The aim of this experiment is to find the thickness of a film with (10-10) faces at which KAgBr2 (P-3m1) has a mean nearest-neighbour distance of 2.9466 Å, with a tolerance of 0.0020 Å. The runs use r2SCAN in VASP 6.6.1. Calculations are available only at the following settings: 3.7, 7.3, 11 and 14.7 Å.

A first calculation at 7.3 Å returns 2.9253 Å.

The value is too low so far. To learn how it responds, the next run is at 14.7 Å, giving 2.9457 Å. The result lies close enough to the target of 2.9466 Å, and the search stops after two runs.